Goal: among 10 films with (0001) faces, one with a surface energy of 3.00 J/m², within 0.08 J/m². The surface energy is calculated per candidate with EAM in LAMMPS 22 Jul 2025. The following table gives the mean nearest-neighbour distance of the candidates, taken from earlier calculations.

| candidate | crystal structure | film | mean nearest-neighbour distance (Å) |
|---|---|---|---|
| Al3Pt2(0001) | P-3m1 | 5.2 Å | 2.60 |
| Ru(0001) | hcp | 12.9 Å | 2.66 |
| AgAu2(0001) | CdI2 type | 7.0 Å | 2.84 |
| Fe2Ni(0001) | P-3m1 | 12.3 Å | 2.42 |
| Au(0001) | hcp | 7.2 Å | 2.76 |
| Fe2Ni9Pt(0001) | P-3m1 | 18.6 Å | 2.48 |
| TiTa2(0001) | P-3m1 | 14.1 Å | 2.77 |
| WMo3(0001) | R-3m | 3.7 Å | 2.59 |
| Ag3Au2(0001) | R-3m | 11.8 Å | 2.85 |
| Al(0001) | P6_3/mmc | 7.0 Å | 2.85 |

For films with (0001) faces, earlier results link a larger mean nearest-neighbour distance to a lower surface energy in most cases. The choice of candidates follows this rule.

The first candidate is TiTa2(0001). Its surface energy comes out as 2.36 J/m². The result falls short of the target. We pick a crystal with a smaller mean nearest-neighbour distance, Ru(0001) at 2.66 Å, and obtain 3.03 J/m². With this result the target of 3.00 J/m² is met, and the search among the crystals is complete.